Using SIESTA 5.4.2 with AM05, I searched for the biaxial strain in the (001) plane at which the mean nearest-neighbour distance of CoNi3Si2Ge2 (Pm) comes to 2.307 Å, within 0.001 Å. For this check, the available settings are 0, +0.5, +1 and +1.5 %, so the answer has to come from one of those.

Starting at 0 % gives 2.299 Å. The value so far is too low. Since stretching a crystal usually moves its atoms apart, the next run goes to +1 %, which gives 2.307 Å. That is within the tolerance, so the search stops here.